# Finding the biaxial strain in the (001) plane that gives Ni5Au2 (C2/m) a wanted density

Using PBE in VASP, the density of Ni5Au2 (C2/m) is calculated at several values of the biaxial strain in the (001) plane until it comes to 12.79 g/cm³, within 0.01 g/cm³. The calculations are limited to -3, -2, -1 and 0 %, and no other settings are possible.

We start at 0 % and obtain 12.61 g/cm³.

The value so far is too low. Since stretching a crystal usually lowers its density, the next setting should lie on the side that corrects this, so the next run uses -1 %. It gives 12.71 g/cm³.

A straight line through the last two runs reaches the target at about -1.8 %. The nearest available setting is -2 %, which gives 12.79 g/cm³.

Since this lies within the tolerance, the setting is accepted and the search ends.